Search over share of Al replaced by Y for a given volume per atom in AlCuO2 (R-3m)

This section looks for the share of Al replaced by Y at which the volume per atom of AlCuO2 (R-3m) is 14.0 Å³, within 0.4 Å³. All runs use PBEsol in VASP 6.6.1. Calculations can be carried out only at the following settings: 0, 33.3, 66.7 and 100 %.

The search starts at 66.7 %, which gives 13.2 Å³.

Since the value is too low and a single run gives no direction, a second run follows at 100 %, giving 15.1 Å³. The search ends without a match. Settings 66.7 % and 100 % are neighbours, and their results bracket the target of 14.0 Å³, yet both fall outside the tolerance. Of the two, 66.7 % comes closest at 13.2 Å³. Linear interpolation places the target at about 81 %.